Our aim is to find the biaxial strain in the (0001) plane at which Sc2AlGaO6 (R3) has a mean nearest-neighbour distance of 1.9670 Å, within 0.0020 Å. To this end we carry out a series of SevenNet-l3i5 calculations in SevenNet 0.13.0. The calculations, however, can be carried out only at -1.2, 0, +1.2 and +2.4 %, so any answer has to come from among these settings.

The search opens with a run at +2.4 %, which gives 1.9799 Å.

To correct a value that is too high, we use the fact that stretching a crystal usually moves its atoms apart. It points to +1.2 % as the next setting, for which we find 1.9674 Å. Since this is within the tolerance of the target, the search ends at this point.